This part searches for a value of the biaxial strain in the (001) plane that brings the mean nearest-neighbour distance of Al4As3P (Pmm2) to 2.434 Å. Results within 0.001 Å count as a match. The method is CHGNet 0.3.0, and the program is the chgnet package. Runs are possible only at the following settings: 0, +1, +2 and +3 %.

The search begins at 0 %. Here the result is 2.427 Å. So far the result is too low. Since stretching a crystal usually moves its atoms apart, the next setting should be +1 %. The run with +1 % gives 2.431 Å. Following a straight line through the last two points, the target lies near +1.8 %. The next run is therefore at +2 %. It gives 2.434 Å. This value is close enough to 2.434 Å. No further runs are needed.